## Finding the biaxial strain in the (0001) plane at which Sb2S3 (R-3m) reaches the wanted in-plane stress

The question is at which biaxial strain in the (0001) plane the in-plane stress of Sb2S3 (R-3m) reaches 0.5 GPa, within 0.1 GPa. I answer it with PBE+D3(BJ) calculations in VASP 6.6.1. The available runs cover -1, -0.5, +0.5 and +1 %, with nothing in between.

Starting at −1 %, I get a value of −1.1 GPa.

At this point the result is too low, and more stretching needs more tensile stress. That points to +0.5 %, and the run there gives 0.5 GPa. This lies within the tolerance, so I stop the search.